The aim is to find the biaxial strain in its plane at which the mean nearest-neighbour distance of ReMoS4 (single layer) reaches 2.3797 Å, within 0.0020 Å. Calculations with r2SCAN in GPAW are used to answer this. Calculations are available only at the settings 0, +1.5, +3 and +6 %.

The first run, at 0 %, gives 2.3759 Å. At this stage the value was too low. It is known that stretching a crystal usually moves its atoms apart. The search therefore turned to +3 %, and the result was 2.3860 Å.

A linear estimate from the last two results places the target near +1.1 %. The closest setting that can be used is +1.5 %, and it yields 2.3803 Å. This is close enough to the target of 2.3797 Å, and the search stops.

The following table summarizes every run in the order in which it was performed.

```
strain (%)  mean nearest-neighbour distance (Å)
0                                        2.3759
3                                        2.3860
1.5                                      2.3803
```